The task is to find the thickness of a film with (0001) faces at which AlGaO3 (R-3) has an electron affinity of 2.64 eV, within 0.02 eV. I use HSE06@PBE in GPAW for the calculations. I took crystal structures that had already been relaxed with PBEsol. For this exercise, runs are possible at 4.4, 8.8, 13.3 and 17.7 Å only.

At 17.7 Å, the first result is 2.33 eV. Because the first setting was already the last one available in its direction, a value that is too low leaves me with one side to search. I pick 13.3 Å and obtain 2.37 eV. The last step went the right way but not far enough, so I go further, to 4.4 Å. This gives 2.64 eV. The target is met at 4.4 Å with 2.64 eV, and I stop after three runs.